Let us find the share of Li replaced by Na at which LiCuCl2 (P3m1) reaches a volume per atom of 23.1 Å³, to within 0.2 Å³. We try settings one at a time, calculating each with VASP at the PBE+U level. Keep in mind that results can be obtained for 0, 33.3, 66.7 and 100 % only, so those are the settings we can check.

We start at 33.3 %. The result is 21.8 Å³. That is too low. From one run we cannot tell which way to go, so we try 0 % next. It gives 20.6 Å³. A straight line through the last two runs reaches the target at about 69 %. The nearest available setting is 66.7 %, and it gives 23.2 Å³. This meets the target of 23.1 Å³ within the tolerance, which took three runs in all.

Here is the complete list of runs, in the order in which they were done.

```
share replaced (%)  volume per atom (Å³)
33.3                                21.8
0                                   20.6
66.7                                23.2
```